NiGe2 (Cmce): setting the mean nearest-neighbour distance by biaxial strain in the (001) plane

At what biaxial strain in the (001) plane does the mean nearest-neighbour distance of NiGe2 (Cmce) reach 2.464 Å, within 0.002 Å? Calculations with r2SCAN in VASP 6.6.1 answer this. The choice of settings is fixed. Calculations can be done at -2, -1, 0, +1 and +2 %, and at no other values.

The search begins at 0 %, with a result of 2.483 Å. Our value is too high. Because stretching a crystal usually moves its atoms apart, the search moves toward -1 %. That run gives 2.475 Å.

A straight line through the last two runs reaches the target near -2.4 %. The closest available setting is -2 %. It gives 2.464 Å. That is close enough to 2.464 Å. The search stops after three runs.